The question here is which of 8 crystals of space group P4/mmm has an elastic constant C33 of 155.96 GPa, within 10.00 GPa. We calculate the elastic constant C33 for one candidate at a time with PET-OMat-S in UPET 0.3.1. Here is the volume per atom of each candidate, taken from earlier calculations.

| candidate | volume per atom (Å³) |
|---|---|
| Zn4Ni5Sn | 12.8 |
| Ba2TaAlO6 | 13.2 |
| Al4CuIr5 | 13.6 |
| BaPd2Bi2 | 28.0 |
| CsZn4AsN2 | 18.0 |
| TaVRh2 | 14.8 |
| Cu3Ru | 12.4 |
| LaPbBi2 | 31.5 |

Among crystals of space group P4/mmm, a larger volume per atom has mostly gone together with a lower elastic constant C33 in earlier results, which helps guide the choice here.

We start with TaVRh2, which gives 334.41 GPa. Too high, so the next candidate should have a larger volume per atom. We take BaPd2Bi2 (28.0 Å³) and get 54.81 GPa. That is too low, so we pick a crystal with a smaller volume per atom next: CsZn4AsN2, whose volume per atom is 18.0 Å³. It gives 71.61 GPa. After three runs, the search ends without a hit. The results and the search rule point to a volume per atom between 14.8 Å³ and 18.0 Å³ for the crystal we are after, and no candidate left on the list sits there. Closest result: CsZn4AsN2, with 71.61 GPa.